This memo records a search for the thickness of a film with (100) faces at which VO2 (rutile) reaches a mean nearest-neighbour distance of 1.8624 Å, give or take 0.0010 Å. All runs use MACE-MPA-0 in MACE. I can run the calculation at 4.6, 6.9, 9.2 and 11.5 Å and at no other setting.

Starting point: 6.9 Å, with a result of 1.8596 Å. Too low. A single run gives no direction, so I added a run at 11.5 Å and got 1.8739 Å. Somewhere between 6.9 Å and 11.5 Å the result should pass the target. At 9.2 Å, inside that range, I get 1.8626 Å. The result is within tolerance of the target, so no further runs are needed. Total: three runs.

For reference, I have collected all runs in the table that follows, in the order in which they were made.

| thickness (Å) | mean nearest-neighbour distance (Å) |
|---|---|
| 6.9 | 1.8596 |
| 11.5 | 1.8739 |
| 9.2 | 1.8626 |